Which of 13 crystals of space group Pm that contain silicon has a density of 8.61 g/cm³, within 0.40 g/cm³? To answer this, the density is calculated for one candidate at a time with PBEsol in VASP.

The mean atomic mass of each candidate is already known and is listed below.

```
candidate,mean atomic mass (u)
Si5SnC6,27.60
Ni3PdPt4Si8,80.47
Nb5Pt3Si8,79.65
CoIr5Si2Ge,127.65
ZnIn6SiN8,55.90
Si3Ge3P8,39.28
ZrHfTiPdSi4,67.04
Pd3Pt2IrSi3,109.54
HfNb3Si4,71.19
K2La2Si3CO12,32.21
Co3PdSi2Ge2,60.58
Ni2IrMoSi4,64.74
Ti5NiPd2Si8,45.97
```

Previous work on crystals of space group Pm that contain silicon shows that a higher mean atomic mass usually goes with a higher density. Within crystals of space group Pm that contain silicon, this serves as a guide when choosing which candidate to calculate. The first candidate is Ti5NiPd2Si8, with a density of 5.41 g/cm³. Since the result falls short of the target, ZrHfTiPdSi4 is chosen next for its higher mean atomic mass of 67.04 u. Its value is 7.09 g/cm³. On a straight line through the two latest results, the target corresponds to a mean atomic mass of about 86.10 u. Among the remaining candidates Ni3PdPt4Si8 is nearest, with 80.47 u. Its value is 9.73 g/cm³. A linear estimate from the last two results places the target at a mean atomic mass of about 74.77 u. The nearest remaining candidate is HfNb3Si4, at 71.19 u, which yields 7.62 g/cm³. Joining the last two results by a straight line gives a mean atomic mass of about 75.54 u for the target. Nb5Pt3Si8, with 79.65 u, is the closest of those remaining and gives 8.85 g/cm³. Being within the tolerance, this crystal satisfies the search, and no further candidates are examined.